This section determines the biaxial strain in the (001) plane at which the minimum direct gap of SrTiO3 (I4/mcm) reaches 2.04 eV, within 0.01 eV, using PBE calculations in VASP 6.6.1. Calculations are available only at the settings -3, -2, -1 and 0 %.

Starting at 0 %, the calculation returns 1.88 eV. The value from the first run, made at the end of the available range, is too low. The search accordingly moves to the settings that remain on one side, beginning with -1 %, which gives 1.96 eV. A linear estimate from the last two results places the target near -2.0 %. The closest setting available, -2 %, yields 2.04 eV. With the result inside the tolerance, the search is complete after three runs.